## TaNb2CN2 (Imm2): solving for the biaxial strain in the (010) plane that yields a given in-plane stress

Goal of this workflow: an in-plane stress of -9.243 GPa (within 1.000 GPa) for TaNb2CN2 (Imm2), reached by adjusting the biaxial strain in the (010) plane. Each run is a PET-OMat-S calculation in UPET. The settings available for a run are -2, -1, +1 and +2 %, and nothing in between.

The first run, at -2 %, gives -14.012 GPa. The current result is too low. It is known that more stretching needs more tensile stress, so the search continues with +1 %. This gives 5.897 GPa. The last two results, joined by a straight line, point to about -1.3 %. Running at the nearest available setting, -1 %, gives -6.561 GPa. The closest result is -6.561 GPa, from -1 %, but it is still outside the tolerance. The target -9.243 GPa lies between the results for the neighbouring settings -2 % and -1 %, and a linear estimate places it at about -1.4 %.